**Adjusting biaxial strain in the (100) plane to obtain a given in-plane stress for Pb4TeSe2S (Cm)**

This section determines the biaxial strain in the (100) plane at which Pb4TeSe2S (Cm) attains an in-plane stress of 0.989 GPa, within 0.100 GPa, using PBEsol calculations carried out in VASP 6.6.1. Calculations are available at -1.5, -0.75, +0.75 and +1.5 % and at no other settings.

The first run, at -0.75 %, gives -0.527 GPa. The value so far is too low. Since more stretching needs more tensile stress, the next setting is +1.5 %, which gives 1.002 GPa. With this result inside the tolerance, the search stops here, having taken two runs. By interpolation between the runs, a value of exactly 0.989 GPa lies at about +1.481 %.